## Tuning the mean nearest-neighbour distance of PdPtSi2 (Pmc2_1) by biaxial strain in the (001) plane

The aim is to find the biaxial strain in the (001) plane at which PdPtSi2 (Pmc2_1) has a mean nearest-neighbour distance of 2.4409 Å, to within 0.0005 Å. The runs use PET-OMat-S in UPET 0.3.1. Only the settings 0, +1, +2 and +3 % are available, so the search is limited to these values.

Run one is at +3 %. It gives 2.4489 Å.

Because stretching a crystal usually moves its atoms apart and the current value is too high, the next setting to try is +1 %. This yields 2.4412 Å. That is within the tolerance, and the search ends after two runs.